### Locating the biaxial strain in the (0001) plane at which MnS (R-3m) reaches a target band gap

This section determines the biaxial strain in the (0001) plane that gives MnS (R-3m) a band gap of 0.62 eV, within 0.02 eV, from PBE calculations in FLEUR. A preceding relaxation with PBEsol provides the crystal structures used here. The available settings are limited to -1.6, -0.8, 0, +0.8 and +1.6 %.

A first run at 0 % gives a value of 0.47 eV. Since one run alone does not reveal the direction and the value is too low, we try +0.8 % next and obtain 0.54 eV. A linear estimate from the last two runs places the target near +1.71 %. We run the closest available setting, +1.6 %, and obtain 0.61 eV. The result meets the target of 0.62 eV within the tolerance, so the search stops after three runs.